This search looked for a crystal among 14 crystals that contain mercury whose band gap came to 4.663 eV within 0.100 eV, calculating each candidate in turn with GLLB-SC in GPAW. Before these calculations, all structures had been relaxed using PBEsol. For all candidates, the mean atomic mass had been known in advance:

```
candidate          mean atomic mass (u)
BeCd2HgSe4 (Pmm2)                 93.79
Ag2HgI4 (I-4)                    131.99
Cd5HgTe5S (Cm)                   119.39
MgHgS2 (P-4m2)                    72.25
MgZnHgTe3 (P3m1)                 112.18
Mg5HgTe2Se3S (Cm)                 70.52
ZnCdHg10Te12 (P1)                154.79
HgP2 (P4_32_12)                   87.51
HgSe (P3_121)                    139.78
Zn3HgSe2S2 (Amm2)                 77.35
ZnHgSnSe4 (I-4)                  100.08
Cs2HgO2 (I4/mmm)                  99.68
Rb2HgO2 (I4/mmm)                  80.70
HgCl2 (Cmce)                      90.50
```

For crystals that contain mercury, earlier results showed that the band gap was mostly smaller where the mean atomic mass was higher. The search made use of this. The first candidate was ZnCdHg10Te12, with a band gap of 0.655 eV. This was too low, so a crystal with a lower mean atomic mass came next: Rb2HgO2, with 80.70 u. It gave 4.680 eV. This crystal was the one sought, and no further candidates were examined.